Finding a crystal with the right maximum gap near the Fermi level among sulfur-doped crystals

We have 9 sulfur-doped crystals, and we want the one whose maximum gap near the Fermi level comes to 0.63 eV, give or take 0.09 eV. Each candidate gets its own PBEsol calculation in the unnamed plane-wave code.

Here is the change in volume per atom for each candidate, known from earlier calculations:

```
candidate,crystal structure,defect,change in volume (%)
Sr3Ti2O7,I4/mmm,"S-doped, cell of 48 atoms",2.574
Al2InN3,Cm,"S-doped, cell of 36 atoms",3.679
K5CuSb2,R-3m,"S-doped, +1.2% biaxial strain in the (0001) plane, cell of 32 atoms",-0.548
Mg2BiAsO6,Cmcm,"S-doped, cell of 40 atoms",3.232
MgWO4,P2/c,"S-doped, cell of 24 atoms",8.400
ZnAl2O4,spinel,"S-doped, cell of 28 atoms",4.538
GdTaO4,C2/c,"S-doped, cell of 24 atoms",4.728
Ga7SbAs3P3,Imm2,"S-doped, cell of 28 atoms",0.131
Sr3MoO6,P2_1/c,"S-doped, cell of 40 atoms",2.091
```

To choose the next candidate, we lean on earlier results for sulfur-doped crystals, which show that those with a larger change in volume per atom mostly have a larger maximum gap near the Fermi level.

We begin with S-doped Mg2BiAsO6. The calculation gives 2.62 eV.

The result exceeds the target. The next choice, S-doped K5CuSb2, has a smaller change in volume per atom of −0.548 % and gives 0.62 eV.

This is the one, so we stop the search here.